The task is to find the pressure that brings the mean nearest-neighbour distance of VFeSb (half-Heusler) to 2.455 Å, within 0.002 Å. Each run is a calculation with LDA in CP2K. The allowed settings are 0, 2, 4, 6 and 8 GPa, and no others.

We begin at 0 GPa. The result is 2.462 Å.
We have a value that is too high. It is known that pressure usually brings the atoms closer together. That points the search toward 4 GPa. With 4 GPa we obtain 2.446 Å.
A linear estimate from the last two runs gives about 1.8 GPa. The nearest setting we can use is 2 GPa. There the value is 2.454 Å.
The tolerance is met. The search took three runs.